Search among crystals of space group Pm-3m that contain oxygen for a wanted mean nearest-neighbour distance

One candidate at a time, the mean nearest-neighbour distance is calculated with LAK in VASP until one of 8 crystals of space group Pm-3m that contain oxygen gives 2.44 Å within 0.02 Å.

The table gives the known mean atomic mass of each candidate.

```
candidate,mean atomic mass (u)
Sr3InO,78.7
Y3MgO,61.4
Sr3SnO,79.5
Sc3InO,53.1
Sc3AlO,35.6
Sc3GaO,44.1
La3MgO,91.4
Mg3SnO4,32.0
```

The choice of candidate relies on earlier results for crystals of space group Pm-3m that contain oxygen, in which a higher mean atomic mass mostly came with a larger mean nearest-neighbour distance.

First run on Sc3GaO: 2.38 Å.

Being below the target, this result points to a crystal with a higher mean atomic mass. Sc3InO, whose mean atomic mass is 53.1 u, gives 2.44 Å.

This crystal is the one sought. Search complete.